Searching crystals of space group Cm for a crystal of given maximum zone-centre phonon frequency without LO shift

I looked for a crystal among 12 crystals of space group Cm whose maximum zone-centre phonon frequency without LO shift is 753.1 cm⁻¹ to within 20.0 cm⁻¹, computing one at a time with SevenNet-0 in SevenNet. Here are the candidates with their mean nearest-neighbour distance, taken from earlier calculations:

```
candidate    mean nearest-neighbour distance (Å)
Al4Sb3As                                    2.59
ZnAl4CdO8                                   1.92
NbSi7C8                                     1.90
Al2In3BP6                                   2.30
AlGa5Sb5P                                   2.59
YScAl2N4                                    2.08
ScAlGa2O6                                   1.89
Hf3Nb3CrN7                                  2.13
AlGa3Bi2As2                                 2.55
NiCu2Ag                                     2.53
AlGaInP3                                    2.41
TaSi5Ge3C3                                  2.03
```

For crystals of space group Cm, previous calculations show mean nearest-neighbour distance and maximum zone-centre phonon frequency without LO shift mostly moving in opposite directions: a larger mean nearest-neighbour distance, a lower maximum zone-centre phonon frequency without LO shift. The choice follows from that.

First up: NbSi7C8, giving 833.3 cm⁻¹.

Since the value is too high, the next candidate is TaSi5Ge3C3, whose mean nearest-neighbour distance is larger (2.03 Å). Result: 759.7 cm⁻¹.

TaSi5Ge3C3 meets the target with 759.7 cm⁻¹, against 753.1 cm⁻¹, after two runs.